To find the biaxial strain in the (10-10) plane that brings the mean nearest-neighbour distance of GaInBiSb (R3m) to 2.772 Å (within 0.002 Å), a series of PET-MAD-S 1.6 calculations was run in UPET 0.3.1. Only the following settings can be checked: -1.5, 0, +1.5 and +3 %.

Starting at +3 % yields 2.792 Å.

At this stage the value is too high. Given that stretching a crystal usually moves its atoms apart, 0 % is the setting to try. It returns 2.771 Å. Since this is within tolerance, the search ends after two runs.